A search among crystals that contain arsenic for a given elastic constant C12

A search was undertaken among 15 crystals that contain arsenic for an elastic constant C12 of 12.00 GPa, within 3.00 GPa. Candidates are treated individually, with PBEsol in VASP.

For each candidate, the volume per atom has been determined in earlier calculations. These values are as follows.

\begin{tabular}{lr}
\hline
candidate & volume per atom (Å³) \\
\hline
ScAlAs2 (P-4m2) & 25.345 \\
Al7Sb2As4P (R3m) & 24.284 \\
BiAsO4 (I4\_1/a) & 12.656 \\
GaB2As3 (P3m1) & 16.417 \\
Ga5Sb2As2P (R3m) & 24.454 \\
GaIn3As4 (P-43m) & 26.815 \\
SrRu2As2 (I4/mmm) & 19.094 \\
Ca3AsBr3 (Pm-3m) & 28.782 \\
AlGa4As5 (I-4) & 22.762 \\
Al3Ga2SbAs4 (R3m) & 24.058 \\
AlGa2Sb2As (P3m1) & 26.852 \\
TaAs (WC type) & 17.061 \\
Ga3As2P (I-4m2) & 21.798 \\
Al3Bi2As (P3m1) & 28.753 \\
Al4As3P (I-42m) & 22.278 \\
\hline
\end{tabular}

The choice among the candidates draws on earlier results for crystals that contain arsenic, in which those with a larger volume per atom mostly have a lower elastic constant C12.

The first candidate is GaB2As3, whose elastic constant C12 comes out as 48.04 GPa.

The result lies above the target. Accordingly, Ga3As2P was selected, whose volume per atom of 21.798 Å³ is larger. Its calculation yielded 25.58 GPa.

From a linear estimate through the last two points, a volume per atom of about 25.052 Å³ is expected to meet the target. ScAlAs2, with 25.345 Å³, lies closest, and it gave 34.06 GPa.

The result for ScAlAs2 did not follow the rule of thumb and moved away from the target. The volume per atom is therefore not the sole determinant, and the search continues. Because the result is too high, a candidate with a larger volume per atom followed, namely Al3Bi2As with 28.753 Å³. The calculated value is 34.46 GPa.

The result for Al3Bi2As moved away from the target, contrary to the rule of thumb, which indicates that volume per atom is not the only factor. The search continues. As the value is too high, the search moved to a larger volume per atom, taking Ca3AsBr3 (28.782 Å³). The outcome was 11.58 GPa.

The calculation for Ca3AsBr3 gave 11.58 GPa, which meets the target. This completes the search after five runs.